What pressure brings the volume per atom of Ba2TiSnO6 (Fm-3m) to 13.448 Å³? We accept anything within 0.030 Å³ and find it with r2SCAN calculations in GPAW 26.7.0. The list of possible settings is short: 0, 3, 6 and 9 GPa. Nothing outside that list can be run.

A first run at 3 GPa gives 13.234 Å³. The result is too low. It helps to recall that pressure lowers the volume per atom. Following that, we try 0 GPa, which gives 13.462 Å³. That falls within the tolerance, so we are done.